The aim is to find, among 9 crystals of space group Pm-3n that contain molybdenum, a crystal with a formation energy of -0.111 eV/atom, accepted within 0.020 eV/atom. Each candidate is calculated separately with PBE, using GPAW. The following table gives the volume per atom of the candidates, as obtained in earlier calculations.

| candidate | volume per atom (Å³) |
|---|---|
| MoGe3 | 16.273 |
| AgMo3 | 15.981 |
| IrMo3 | 15.488 |
| PtMo3 | 15.680 |
| Mo3Ge | 15.222 |
| AlMo3 | 15.314 |
| Mo3Si | 14.735 |
| TiMo3 | 16.001 |
| GaMo3 | 15.282 |

Among crystals of space group Pm-3n that contain molybdenum, a larger volume per atom has mostly gone with a higher formation energy in earlier results. This trend guides the choice of candidates. The first crystal to be calculated is MoGe3, and the result is 0.244 eV/atom. To bring the value down, the next candidate should have a smaller volume per atom. The choice is IrMo3, at 15.488 Å³, which gives -0.106 eV/atom. This value matches -0.111 eV/atom within the tolerance, so this crystal is the one that was looked for.